**Picking out one of the crystals that contain carbon with a given formation energy**

Which of these 14 crystals that contain carbon has a formation energy of 0.2411 eV/atom, give or take 0.0600 eV/atom? We go through them one by one, computing the formation energy with PBE in GPAW.

Earlier calculations provide the volume per atom for all of the candidates, collected in this table:

```
candidate          volume per atom (Å³)
SiGe2C2 (Cm)                      14.07
TaNbC2 (C2/m)                     11.22
Nb6AlSiC4 (P-6m2)                 13.23
TiTaNbC3 (P-3m1)                  10.90
Rb2PdC2 (P-3m1)                   27.25
Sc2BC2 (I4/mmm)                   11.84
Ta2WC3 (I4/mmm)                   10.97
YRe2GeC (Cmcm)                    16.22
HfVAlC (P3m1)                     14.35
NaLiC2 (C2)                       15.74
Nb2WCN2 (P3m1)                    10.79
TaGe2Pb2C (P3m1)                  22.80
Li6TeC (P-6m2)                    15.64
Si8Ge2SnC (Cm)                    20.08
```

Among earlier results for crystals that contain carbon, those with a larger volume per atom mostly have a higher formation energy, so that is what guides the choice here. The first candidate is Ta2WC3, with a formation energy of −0.3649 eV/atom. We're below the target, so we pick NaLiC2, whose volume per atom of 15.74 Å³ is larger. That gives 0.0813 eV/atom. A straight line through the last two results puts the target at a volume per atom of about 17.45 Å³. Among the candidates left, YRe2GeC comes nearest with 16.22 Å³, and it gives −0.2981 eV/atom. The result for YRe2GeC moved away from the target, against the rule of thumb, so the volume per atom isn't the whole story. Still, the search goes on. We're below the target, so we pick Si8Ge2SnC, whose volume per atom of 20.08 Å³ is larger. That gives 0.2058 eV/atom. So the search stops here, since this crystal is the one we were after, found after four runs.